I looked for a crystal with a Young's modulus of 48 GPa, within 7 GPa, among 15 crystals of 5 elements, working through them one at a time with MACE-MPA-0 in MACE 0.3.16. The following table gives the volume per atom of all the candidates, as found in earlier calculations.

| candidate | structure | volume per atom (Å³) |
|---|---|---|
| Ta3Nb4VC2N6 | Cm | 10.9 |
| Ti5NiSiPbB | Pm | 15.2 |
| ZnGa2In2CdO8 | Pm | 12.7 |
| La3Y3TaNbSe14 | P1 | 27.0 |
| KNaLi6Pb2O8 | P1 | 12.6 |
| YSc3Ga3In2As9 | P31m | 21.4 |
| LaYCu2Te2O2 | P4mm | 19.7 |
| AlIn3SbAsP2 | Cm | 27.8 |
| Na2SnBiAsS6 | P3 | 24.7 |
| Sr6Li2SbAsO12 | R-3 | 14.1 |
| Ba4ZrTiSn2O12 | I4/mmm | 14.4 |
| Al4Ga4As5PN2 | Cm | 19.5 |
| Al2GaSbAs2N2 | P3m1 | 18.7 |
| Y2Ti4AgAuO12 | Pm | 12.2 |
| Ba2Pd4SbAsP2 | I4mm | 22.7 |

In earlier results for crystals of 5 elements, the ones with a larger volume per atom mostly have a lower Young's modulus, so I picked candidates with that in mind.

1. I started with Ba2Pd4SbAsP2, whose Young's modulus came out at 58 GPa.
2. That is too high, so next I took a crystal with a larger volume per atom: La3Y3TaNbSe14, whose volume per atom is 27.0 Å³. It gave 45 GPa.

This time the result was 45 GPa for La3Y3TaNbSe14, close enough to 48 GPa, and two runs had been enough.